**Finding the pressure that gives Si2GeO6 (C222) a wanted density**

Calculations with SevenNet-0 in SevenNet are used to determine the pressure at which the density of Si2GeO6 (C222) comes to 2.93 g/cm³, within a tolerance of 0.01 g/cm³. In answering it, we can draw only on calculations at 0, 3, 6 and 12 GPa, the settings at which runs are possible.

Starting at 12 GPa, we obtain 3.07 g/cm³. The result up to this point is too high. It is known that pressure raises the density, so the setting has to be shifted accordingly, and with 3 GPa the calculation gives 2.86 g/cm³. Drawing a straight line through the two latest results, we expect the target near 6.0 GPa. We therefore run at 6 GPa, the closest setting available, and obtain 2.93 g/cm³. That is within the tolerance around the target of 2.93 g/cm³, which brings the search to an end.